Choice of pressure for a target volume per atom of CaSc2Sn2 (P4mm)

The aim is to find the pressure at which the volume per atom of CaSc2Sn2 (P4mm) reaches 30.422 Å³, within 0.300 Å³. Calculations with PBEsol in VASP 6.6.1 are used. Runs can be made at 0, 2, 4, 6 and 8 GPa and at no other settings.

We start at 0 GPa and obtain 34.018 Å³. The current value is too high, and pressure lowers the volume per atom. The search therefore moves to 2 GPa, which yields 32.007 Å³. The last two runs, joined by a straight line, point to about 3.6 GPa. The nearest setting, 4 GPa, gives 30.431 Å³. The target of 30.422 Å³ is reached at 4 GPa, with 30.431 Å³, after three runs.